For SiPbS4 (I-4), we search for the pressure that gives a band gap of 0.334 eV within 0.060 eV, using PBEsol in GPAW 26.7.0. The data set contains runs at 0, 1.5, 3 and 6 GPa only.

Starting at 0 GPa, the calculation gives 0.864 eV. A value that is too high at the outermost setting leaves only one direction open. The search therefore tries 3 GPa next and obtains 0.470 eV. That step points the right way but falls short, so we go further, to 6 GPa, which yields 0.171 eV. Between 3 GPa and 6 GPa the result passes the target of 0.334 eV, but both values stay outside the tolerance and no further setting is available. The best result is 0.470 eV, at 3 GPa. A straight line through the two results reaches the target at about 4.4 GPa.